We search 13 crystals of three elements for one with a maximum zone-centre phonon frequency without LO shift of 789.43 cm⁻¹, within 20.00 cm⁻¹, and calculate each candidate in turn with SevenNet-0 in SevenNet.

The table below lists the bulk modulus of each candidate from earlier calculations.

\begin{tabular}{lr}
\hline
candidate & bulk modulus (GPa) \\
\hline
MnFeCo6 (P4/mmm) & 137 \\
CuAg2Sn (Pmn2\_1) & 87 \\
ScNiGe (P-62m) & 131 \\
NiPt3Si4 (Pm) & 163 \\
ScGaN2 (P3m1) & 143 \\
Al2CoRh (Heusler) & 189 \\
Sc2Zr2O7 (Fd-3m) & 175 \\
TaNbMn4 (F-43m) & 198 \\
MgZn4O5 (R3m) & 126 \\
HfAlC2 (R-3m) & 218 \\
ZrHf5N6 (C2/m) & 275 \\
RbCdF3 (cubic perovskite) & 54 \\
Ni3Ag3Sn2 (Pmm2) & 98 \\
\hline
\end{tabular}

Earlier results for crystals of three elements suggest a rule of thumb. If the bulk modulus is higher, the maximum zone-centre phonon frequency without LO shift is mostly higher as well, and this steers the search.

First comes MgZn4O5, with a result of 585.70 cm⁻¹.

Too low, so we pick Al2CoRh, with a higher bulk modulus of 189 GPa, and get 282.97 cm⁻¹.

Al2CoRh moves the result away from the target, which shows the limits of the bulk modulus as a guide. Since the value is too low, we try HfAlC2, which has a higher bulk modulus (218 GPa). It gives 802.39 cm⁻¹.

So this crystal is the one we look for, found after three runs.